Locating the biaxial strain in the (001) plane at which NbPb2SbO6 (Amm2) attains a given minimum direct gap

The aim was to find the biaxial strain in the (001) plane for which NbPb2SbO6 (Amm2) has a minimum direct gap of 1.66 eV, to a tolerance of 0.05 eV. Calculations were carried out with HSE06@PBE in GPAW. Structural relaxation had been performed separately, using PBEsol, before the properties were calculated. Runs are available at -1.2, 0, +1.2 and +2.4 % and at no other settings.

At +2.4 %, the initial run gave a value of 1.81 eV.

An extreme setting was used for the first run, and its value exceeded the target. The remaining candidates therefore all lay to one side of it. Moving to +1.2 % gave 1.57 eV. Although the target of 1.66 eV is bracketed by the results for +1.2 % and +2.4 %, two neighbouring settings, neither lies within the tolerance, so the search stops without a match. The closest result is 1.57 eV, obtained with +1.2 %. Interpolating linearly, the target would be reached at roughly +1.6 %.